This brief records a search among 9 crystals that contain aluminium for an effective hole mass of 0.969 mₑ (tolerance 0.040 mₑ). Each candidate is calculated in turn with CP2K 2026.2 at the LDA level. Values of the minimum direct gap, known from earlier calculations, are listed for all candidates below.

```
candidate	minimum direct gap (eV)
YAl2Ga2InSb6 (Cm)	0.4
AlIn2N3 (I-4m2)	0.6
AlInP2 (R3m)	1.5
AlInCu2O4 (P2/m)	1.2
Al4P3N (P-43m)	0.6
AlGa4N5 (I-4m2)	2.2
Al3Sb2As (Imm2)	1.2
Sc2AlN3 (Immm)	1.4
ScAl2InO6 (Cm)	2.8
```

Among crystals that contain aluminium, a larger minimum direct gap has in earlier results mostly gone together with a larger effective hole mass. The search makes use of this tendency. The search starts with Al3Sb2As, and the result is 0.206 mₑ. The value lies below the target. Moving to a larger minimum direct gap, the next choice is ScAl2InO6 (minimum direct gap: 2.8 eV), with the result 2.114 mₑ. The straight line through the two most recent results reaches the target near a minimum direct gap of 1.8 eV. AlInP2, with 1.5 eV, is the closest candidate left. Its result is 0.242 mₑ. A straight line through the last two results puts the target at a minimum direct gap of about 2.0 eV. Of the remaining candidates, AlGa4N5 comes closest (2.2 eV), and it gives 0.442 mₑ. Result: no crystal found. Judging by the results so far and the rule that guided the search, the minimum direct gap of the sought crystal is expected to lie between 2.2 eV and 2.8 eV. No untried candidate lies in this interval. The closest result was 0.442 mₑ, for AlGa4N5.